The aim was to find, among 14 crystals that contain nitrogen, a crystal whose volume per atom is 22.8 Å³ to within 0.7 Å³. Each candidate was calculated separately using PBE in the unnamed plane-wave code.

For guidance, the table gives the known mean atomic mass of every candidate.

```
candidate  structure  mean atomic mass (u)
Cs3N          I4/mmm                   103
SiGe2N2       P4/mbm                    40
SiN             Pnnm                    21
Ga3SbN2       P6/mmm                    60
Mg3TiN        P4/mmm                    27
Sc3BN2        P6/mmm                    29
Si3N4          P-43m                    20
Al4N3           P3m1                    21
SiN        CsCl type                    21
Li3Si2N        P-62m                    15
Sc2GaN3        P-3m1                    34
LiSi2N2         Cmmm                    18
Al3Si2N3        P3m1                    22
Y2TaN3        P6/mmm                    67
```

The choice of the next candidate is guided by earlier results for crystals that contain nitrogen, in which a higher mean atomic mass mostly coincided with a larger volume per atom. The first candidate is SiGe2N2, with a calculated volume per atom of 14.4 Å³. Since the result is below the target, I chose a crystal with a higher mean atomic mass, namely Y2TaN3 (67 u), which gave 22.8 Å³. This is the crystal in question, and the search ends after two runs.